This search looks for the strain along [110] under uniaxial stress that gives GaBi (zinc blende) a volume per atom of 32.36 Å³, to within 0.01 Å³. Each run is a PBEsol+SOC calculation in the unnamed code. Runs can be made at -0.5, 0, +0.5 and +1 % only.

The first run, at 0 %, gives 32.21 Å³.

So far the value was too low. The search moved to +1 % because stretching a crystal usually gives it more volume. This run gave 32.35 Å³.

The value is within the tolerance of the target, so the search stopped.